## Setting the change in volume per atom of AlInGe (P6_3/mmc) by varying the pressure

The task is to find the pressure that brings the change in volume per atom of AlInGe (P6_3/mmc) to −7.4 %, within 2.0 %. Each run is a calculation with PBEsol in VASP 6.6.1. The choice of setting is limited. A run can be made at 2, 4, 6 and 8 GPa only.

At 8 GPa, the starting point, the value is −17.0 %. The value from the first run is too low. That run used the outermost setting, so nothing lies further in that direction. We therefore turn to 4 GPa, and obtain −12.6 %. The direction was correct, yet the target was not reached. We continue to 2 GPa. The result is −4.5 %. The target of −7.4 % falls between the results of 2 GPa and 4 GPa, which are adjacent settings. Both miss the tolerance. We therefore report 2 GPa as the closest, with −4.5 %. A linear estimate gives about 2.7 GPa for the target.

The table gives every run from the steps above. Rows follow the order of calculation.

```
pressure (GPa)  change in volume (%)
8                              −17.0
4                              −12.6
2                               −4.5
```